Using PBE+D3(BJ) in SIESTA, we look for the biaxial strain in the (0001) plane that brings the minimum direct gap of Al3Ga5Se8 (P3m1) to 1.374 eV, within 0.050 eV. Before these calculations, the structures had been relaxed with another method, r2SCAN+D3(BJ). Keep in mind that the settings are fixed in advance. Only -2, -1, 0, +1 and +2 % can be used.

The first run, at -1 %, gives 1.638 eV. That is too high. To find out which way to move, a second run at -2 % is needed. It gives 1.901 eV.

A linear estimate from the last two runs puts the target near 0.0 %. The nearest setting we can use is 0 %. It gives 1.383 eV. This meets the tolerance, and the search finishes.